## Crystals of four elements: search for a crystal with the required formation energy

Among 11 crystals of four elements, a crystal with a formation energy of −1.803 eV/atom (tolerance 0.100 eV/atom) was sought. Each candidate was calculated in turn with vdW-DF-cx in SIESTA. Previously calculated mean nearest-neighbour distances of the candidates are listed below.

| candidate | mean nearest-neighbour distance (Å) |
|---|---|
| InCuAgPt (Pmmm) | 2.78 |
| Ca2GaCuTe4 (I-42m) | 2.73 |
| GeBiSbSe4 (I-4m2) | 2.85 |
| SrZr2PbO6 (P4/mmm) | 2.24 |
| Sr2TaBiO6 (R-3) | 2.13 |
| Mg2HgSn2S5 (I4/mmm) | 2.66 |
| TiMnBr2O2 (Pmm2) | 2.17 |
| KAl2TlCl8 (Cmmm) | 2.52 |
| Mg2Hg3Te4Se (R3m) | 2.74 |
| LiLa4AuO8 (Cmmm) | 2.11 |
| LiZrAlPd (F-43m) | 2.74 |

Earlier results for crystals of four elements showed that those with a larger mean nearest-neighbour distance mostly had a higher formation energy. This trend was used to choose the next candidate.

1. The first candidate was Sr2TaBiO6, with a formation energy of −2.880 eV/atom.
2. With the result too low, the search moved to a larger mean nearest-neighbour distance: SrZr2PbO6 (2.24 Å), which gave −3.132 eV/atom.
3. SrZr2PbO6 did not follow the rule of thumb: its result moved away from the target. The mean nearest-neighbour distance alone was therefore not decisive, and further candidates were calculated. Since the value fell short of the target, KAl2TlCl8 was chosen for its larger mean nearest-neighbour distance of 2.52 Å. The result was −1.825 eV/atom.

This crystal matched the requirement, and the search ended after three runs.